### Setting the volume per atom of SnPb (F222) by variation of biaxial strain in the (100) plane

Target: volume per atom of SnPb (F222) equal to 29.97 Å³, within 0.04 Å³. The biaxial strain in the (100) plane needed is found from PET-MAD-S 1.6 calculations in UPET. Calculations can be carried out at -1, -0.5, 0, +0.5 and +1 % and at no other settings.

At 0 %, 30.15 Å³ is obtained.

Result so far: too high. It is known that stretching a crystal usually gives it more volume. Accordingly, -0.5 % was run next and gave 29.97 Å³.

The result lies within the tolerance of the target, so the search was ended after two runs.